The question is at which pressure the density of FeHO2 (C2/c) reaches 4.422 g/cm³, within 0.008 g/cm³. It is answered by PBEsol calculations in GPAW. No settings other than 0, 2, 4 and 6 GPa are accessible for the runs.

First, 0 GPa is tried. This gives 4.262 g/cm³. Because pressure raises the density, a value that is too low indicates on which side the next setting should lie. The setting 2 GPa was taken and yielded 4.318 g/cm³. Linear estimation from the last two runs points to about 5.7 GPa, so 6 GPa is used as the nearest setting. This yields 4.427 g/cm³. The target of 4.422 g/cm³ is reached within the tolerance. No further settings were tried.